# Finding the biaxial strain in the (001) plane that gives GaFe2As (P2_1) a set strain normal to the plane

At which biaxial strain in the (001) plane does GaFe2As (P2_1) reach a strain normal to the plane of 2.00 %, within 0.20 %? LDA calculations in VASP answer this. The search is restricted to the settings -2, -1, +1 and +2 %.

First, at −1 %, the result is 1.03 %. The current value is too low. As a crystal that is stretched in a plane usually gets thinner across it, −2 % is the setting to try next. It gives 2.14 %.

The target of 2.00 % is met within the tolerance, and the search stops here. An interpolation between the runs gives about −1.87 % for exactly 2.00 %.